The pressure is sought at which Cs2IF (R-3m) has a volume per atom of 37.4 Å³, within 0.4 Å³, using calculations with MACE-MPA-0 in MACE. Calculations are available only at 0, 1.5, 3, 4.5 and 6 GPa.

At 6 GPa, the first run yields 32.2 Å³. Since pressure lowers the volume per atom and the present value is too low, 4.5 GPa is the natural next setting. It yields 33.5 Å³. A linear estimate from the last two runs puts the target near 0.0 GPa. The closest setting available is 0 GPa, which gives 41.0 Å³. Drawn through the last two runs, a straight line meets the target at about 2.2 GPa. The next run is at 1.5 GPa, the nearest setting, and gives 37.6 Å³. The search thus ends after four runs, the target of 37.4 Å³ being met within the tolerance.